For TaNbAsP (Imm2), we search for the biaxial strain in the (001) plane that brings the mean nearest-neighbour distance to 2.5392 Å. A result within 0.0010 Å counts as a match. The method is MACE-MPA-0, and the program is MACE. The runs are limited to -3, -2, -1 and 0 %.

The first run is at 0 %. It gives 2.5496 Å. It is known that stretching a crystal usually moves its atoms apart. The current value is too high, so the next setting was −2 %. This run gave 2.5289 Å. A linear estimate from the last two runs gives about −1.0 %. The closest setting we have is −1 %. The run there gives 2.5389 Å. This is within the tolerance of the target, so the search ends.

The table below lists all runs in the order they were made.

\begin{tabular}{lr}
\hline
strain (\%) & mean nearest-neighbour distance (Å) \\
\hline
0 & 2.5496 \\
-2 & 2.5289 \\
-1 & 2.5389 \\
\hline
\end{tabular}